The volume per atom of GeSe (R-3m) should come to 25.509 Å³, within 0.400 Å³. The question is which share of Ge replaced by Pb achieves this, and rVV10 calculations in VASP 6.6.1 settle it. Runs were possible at a fixed set of values, namely 0, 25, 50, 75 and 100 %.

We start at 100 %. The result is 32.676 Å³.

Starting at one end of the range gave a value above the target. The search can now only go in one direction. It continues with 50 %. The result there is 28.942 Å³.

Drawing a straight line through the last two results points to about 4 %. The closest setting we can use is 0 %. It gives 25.298 Å³.

This meets the target closely enough, and the search ends.